The goal is a mean nearest-neighbour distance of 2.235 Å for La3ScO6 (R3), within 0.001 Å. We look for the biaxial strain in the (0001) plane that gives it. The runs use PBEsol in VASP. There are runs at -0.8, 0, +0.8 and +1.6 %. Those are the only settings we can use.

Start with 0 %. The value comes out at 2.219 Å. The value came out too low. What we know is that stretching a crystal usually moves its atoms apart. So +0.8 % is the sensible next step. It gives 2.227 Å. The last two runs define a straight line. That line reaches the target around +1.60 %. So we go to +1.6 %, which gives 2.235 Å. That result falls inside the tolerance. The search ends here, with three runs in total.

All the runs are collected in the table that follows. The order is the order in which they were made.

```
strain (%),mean nearest-neighbour distance (Å)
0,2.219
0.8,2.227
1.6,2.235
```